# The biaxial strain in the (0001) plane at which AlGa2InO6 (R3) has the wanted minimum direct gap

I looked for the biaxial strain in the (0001) plane at which the minimum direct gap of AlGa2InO6 (R3) hits 2.42 eV (tolerance 0.01 eV), using PBE in Quantum ESPRESSO 7.5. Runs are only available at -1, -0.5, 0, +0.5 and +1 %.

A first run at 0 % gives 2.55 eV.

That is too high, and one run doesn't tell which way to go, so I tried +0.5 %: 2.48 eV.

A linear estimate from the last two runs points to about +0.93 %, so I ran the nearest setting, +1 %: 2.42 eV.

That meets the target of 2.42 eV within the tolerance, so no further runs are needed.